Matching the density of Ca2FeCuO4 (P4/mmm) to a target value through the biaxial strain in the (001) plane

The aim is a density of 4.526 g/cm³ for Ca2FeCuO4 (P4/mmm), within 0.020 g/cm³. The biaxial strain in the (001) plane required is searched for with PBEsol in VASP 6.6.1. Calculations are available for 0, +1.2, +2.4 and +3.6 % only.

The first calculation, at 0 %, results in 4.742 g/cm³.

So far the value is too high. +2.4 % is tried next, since stretching a crystal usually lowers its density. It gives 4.572 g/cm³.

The target is estimated at about +3.0 % by a straight line through the last two points. A run at +3.6 %, the nearest available setting, gives 4.486 g/cm³.

Neither +2.4 % nor +3.6 %, adjacent among the available settings, gives a result within the tolerance, although the target of 4.526 g/cm³ lies between them. The closest result, 4.486 g/cm³, is obtained for +3.6 %. The target would be reached at about +3.0 % on a linear estimate.